# Finding a target formation energy among crystals of four elements

Among 14 crystals of four elements, one with a formation energy of -3.0729 eV/atom, within 0.1000 eV/atom, is sought. Calculations use revPBE in SIESTA 5.4.2, for one candidate at a time. Earlier calculations provide the volume per atom for each candidate, as listed in the table.

```
candidate           volume per atom (Å³)
BaTi2PbO6 (Imm2)                  13.688
Zn5Te2Se2S (R3m)                  25.870
Co3NiSi3Ge (Pm)                   12.426
SrTaZnO4 (I4mm)                   14.682
Na2TaNbO6 (P4/mmm)                12.785
HfTiSi2Ge2 (F222)                 16.544
AuSbTeSe (R3m)                    26.470
TiAlCoPt (Pmmm)                   14.421
Ba2TiSnO6 (Amm2)                  14.619
ScTa2GaO8 (Cm)                    13.364
CoNiPCl (P3m1)                    16.456
La2HgSnO6 (R-3)                   15.913
La2YScO6 (Amm2)                   15.574
LaYTi2O6 (Fm-3m)                  12.305
```

Earlier results for crystals of four elements show that those with a larger volume per atom mostly have a higher formation energy. This guides the choice of candidate.

HfTiSi2Ge2 is calculated first. It gives -0.4066 eV/atom.

Too high. The next candidate should have a smaller volume per atom. LaYTi2O6, at 12.305 Å³, gives -3.0183 eV/atom.

The crystal matches the target within the tolerance. The search ends.